Target density for RuO4 (C2/c) through adjustment of the pressure

Using rev-vdW-DF2 in VASP, we look for the pressure at which the density of RuO4 (C2/c) equals 3.758 g/cm³ to within 0.070 g/cm³. For this question the available settings are 0, 1.5, 3 and 6 GPa. Intermediate values cannot be run.

The first run, at 6 GPa, gives 4.462 g/cm³. The result so far is too high, and pressure raises the density. On that basis the search continues with 3 GPa, which returns 4.142 g/cm³. Following a straight line through the last two runs leads to roughly -0.6 GPa. The closest available setting, 0 GPa, yields 3.582 g/cm³. A linear estimate from the last two runs puts the target near 0.9 GPa. We run at 1.5 GPa, the closest setting available, and get 3.918 g/cm³. The search ends without a match. The target of 3.758 g/cm³ falls between the results for 0 GPa and 1.5 GPa, which are neighbours among the available settings, yet both miss it by more than the tolerance. Of the two, 1.5 GPa comes closest at 3.918 g/cm³. Interpolating linearly, the target would be reached at about 0.8 GPa.

For reference, every run is collected in the following table in the order it was carried out.

```
pressure (GPa),density (g/cm³)
6,4.462
3,4.142
0,3.582
1.5,3.918
```